Searching among crystals that contain zinc for a given formation energy

The goal is a crystal with a formation energy of -1.9256 eV/atom, within 0.0700 eV/atom, from among 15 crystals that contain zinc. Each candidate is computed separately using PBEsol in Quantum ESPRESSO 7.5. Listed below is the mean atomic mass, already available, for each candidate.

```
candidate,structure,mean atomic mass (u)
MgZnCd2O4,R3m,47
CsZnP,P-6m2,76
Ti3TaZn2Si2,Cmme,64
Ta2Zn3CdN6,C2,63
ZnCd3Se2S2,R3m,78
TiZnO3,R3c,32
Mg2ZnCdO4,C2,36
MgZn3Se2S2,Cm,55
ZnCd4Se2S3,Imm2,77
Zn4CdSe5,R3m,77
LiZn3,P6_3/mmc,51
ZnCdHgTe3,Imm2,127
MgTaZnRe,F-43m,114
Ti2ZnCuSi4,P-4m2,42
Zn4TeS3,P3m1,61
```

In earlier results for crystals that contain zinc, the mean atomic mass and the formation energy mostly rise together: a higher mean atomic mass comes with a higher formation energy. The search uses this. The search starts with MgZn3Se2S2, which gives -0.8487 eV/atom. A value above the target calls for a lower mean atomic mass. The choice is TiZnO3, whose mean atomic mass is 32 u, and its result is -2.4498 eV/atom. A straight line through the two most recent points reaches the target at a mean atomic mass of roughly 40 u. The nearest candidate left is Ti2ZnCuSi4, at 42 u, and its result is -0.5151 eV/atom. By a linear estimate from the last two results, the target corresponds to a mean atomic mass near 35 u. Mg2ZnCdO4, with 36 u, is the closest remaining candidate and gives -1.9512 eV/atom. The result matches the target of -1.9256 eV/atom within the tolerance. This crystal is the one looked for.